Among 10 indium-doped crystals, one with a change in volume per atom of 2.7 % within 0.1 % is sought. Candidates are calculated one after another using PBEsol in the unnamed plane-wave code.

The table below lists the distance to the site's neighbours of each candidate, taken from earlier calculations.

| candidate | crystal structure | defect | mean distance to neighbours (Å) |
|---|---|---|---|
| MgPd2Pt5 | I4/mmm | In-doped, cell of 32 atoms | 2.80 |
| NaCdSb | Pnma | In-doped, cell of 24 atoms | 2.93 |
| Si3C | Pm | In-doped, cell of 24 atoms | 2.26 |
| Zn2AlCuTe4 | I-42m | In-doped, cell of 40 atoms | 2.79 |
| AgGaS2 | I-42d | In-doped, cell of 32 atoms | 2.46 |
| PbTiO3 | P4mm | In-doped, cell of 30 atoms | 2.56 |
| Cd2AsP3 | C2 | In-doped, cell of 24 atoms | 2.68 |
| CdPbSeS | R3m | In-doped, cell of 28 atoms | 2.72 |
| CdSiSnO5 | C2/c | In-doped, cell of 32 atoms | 2.02 |
| W2MoSi5Ge | Cm | In-doped, cell of 36 atoms | 2.70 |

Earlier calculations on indium-doped crystals indicate that distance to the site's neighbours and change in volume per atom mostly move in opposite directions: a larger distance to the site's neighbours usually accompanies a smaller change in volume per atom. The candidates are chosen accordingly. In-doped W2MoSi5Ge is taken first and gives 1.3 %. The value lies below the target. The search therefore moves to In-doped AgGaS2, with a smaller distance to the site's neighbours of 2.46 Å, and obtains 1.6 %. As the result falls short of the target, the next candidate has a smaller distance to the site's neighbours. This is In-doped Si3C, at 2.26 Å, which gives 3.7 %. The search ended without a match. The results so far and the rule that guided the search place the wanted crystal at a distance to the site's neighbours between 2.26 Å and 2.46 Å, but none of the untried candidates lies in that range. The closest result was that of In-doped Si3C, at 3.7 %.